Reaching a chosen mean nearest-neighbour distance in Li2Nb4O11 (C2/m) by adjusting pressure

At which pressure does the mean nearest-neighbour distance of Li2Nb4O11 (C2/m) reach 1.8332 Å, within 0.0010 Å? To answer this, calculations with PBE+D3(BJ) in the unnamed code are run at several settings. For this question we are restricted to runs at 0, 3, 6, 9 and 12 GPa.

The search opens with a run at 0 GPa, and the result is 1.8422 Å. The result up to this point is too high. It is known that pressure usually brings the atoms closer together, so the setting has to be shifted accordingly, and with 3 GPa the calculation gives 1.8336 Å. The result is close enough to the target value of 1.8332 Å to fall within the tolerance, and the search is complete after two runs.